We search 11 crystals that contain niobium for an effective hole mass of 1.465 mₑ, with a tolerance of 0.070 mₑ, calculating one candidate at a time with PBE in CP2K 2026.2. Each crystal structure was first relaxed with PBEsol, and the calculations were then performed on the relaxed structures.

For each candidate the band gap is known from earlier work, and the values are shown below.

```json
[
  {"candidate": "Ba3Nb2PbO9 (P6_3/mmc)", "band gap (eV)": 2.67},
  {"candidate": "TaNb2PO10 (P4mm)", "band gap (eV)": 0.40},
  {"candidate": "Li2NbVO6 (R3)", "band gap (eV)": 2.57},
  {"candidate": "ScTaNbAlO8 (P2)", "band gap (eV)": 3.30},
  {"candidate": "RbLiTaNbO6 (R3m)", "band gap (eV)": 2.40},
  {"candidate": "KLiNb2Se4 (P-3m1)", "band gap (eV)": 0.65},
  {"candidate": "LiNb2AgO6 (R32)", "band gap (eV)": 1.27},
  {"candidate": "YNbO4 (P-4m2)", "band gap (eV)": 1.69},
  {"candidate": "Ba3CaNb2O9 (P6_3/mmc)", "band gap (eV)": 3.23},
  {"candidate": "TaNb2SbO10 (P4mm)", "band gap (eV)": 1.02},
  {"candidate": "TaNb2N5 (Cmc2_1)", "band gap (eV)": 0.94}
]
```

Previous work on crystals that contain niobium shows that a larger band gap mostly comes with a larger effective hole mass, which gives us a sensible order in which to try the candidates.

The first candidate is LiNb2AgO6, whose effective hole mass comes out at 1.900 mₑ. This is too high, so the next candidate should have a smaller band gap: KLiNb2Se4, with 0.65 eV. It gives 0.599 mₑ. A straight line through the last two results puts the target at a band gap of about 1.06 eV. Of the remaining candidates, TaNb2SbO10 comes nearest (1.02 eV), and it gives 1.504 mₑ. That is within the tolerance, so the search ends here after three runs.